Using r2SCAN+rVV10 in the unnamed plane-wave code, we calculate the minimum direct gap of 12 crystals that contain tin one by one until we find a value within 0.10 eV of 1.60 eV.

The table below lists the formation energy of each candidate, taken from earlier calculations.

| candidate | structure | formation energy (eV/atom) |
|---|---|---|
| ZnSn3O4 | P4mm | -1.35 |
| Ba2TiSnO6 | Fm-3m | -3.03 |
| Si2Sn | P3m1 | 0.16 |
| Y2SiSnO7 | Cm | -3.12 |
| CdSnO2 | P4/nmm | -1.17 |
| SnPBr | P3m1 | -0.30 |
| Hf2SiSnO8 | Cmm2 | -3.02 |
| ZnSnO2 | P4/nmm | -1.34 |
| GeSnBi4Te8 | C2/m | -0.23 |
| Sr2TiSnO6 | Fm-3m | -3.03 |
| SnPb2I6 | P-3m1 | -0.94 |
| GeSnSeS | Pm | -0.39 |

Earlier results for crystals that contain tin show that those with a higher formation energy mostly have a smaller minimum direct gap. We use this to guide the choice of the next candidate. Starting with Sr2TiSnO6, we obtain 3.62 eV. That is above the target, so the next candidate should have a higher formation energy: CdSnO2, whose formation energy is -1.17 eV/atom. It gives 1.31 eV. A straight line through the last two results suggests a formation energy near -1.40 eV/atom. ZnSn3O4, at -1.35 eV/atom, is the nearest remaining candidate and yields 1.92 eV. Since the value is too high, the next choice is ZnSnO2, whose formation energy of -1.34 eV/atom is higher. It yields 1.58 eV. That result is within the tolerance, so this crystal is the one sought.